# Which thickness of a film with (11-20) faces brings the work function of NbN (WC type) to a set value?

We look for the thickness of a film with (11-20) faces that brings the work function of NbN (WC type) to 4.38 eV, with a tolerance of 0.01 eV. Each run uses rVV10 in VASP 6.6.1. You start from structures that were already relaxed with PBEsol. For this task, you pick your runs from 4.4, 5.9, 7.4 and 8.8 Å and from nothing else.

At 8.8 Å, the first calculation yields 4.40 eV.

The first value is too high, and the setting behind it already lies at the edge of the range. The remaining candidates all lie on one side, and 7.4 Å comes next. It yields 4.38 eV.

At 7.4 Å the result, 4.38 eV, lies within the tolerance. This takes two runs in total.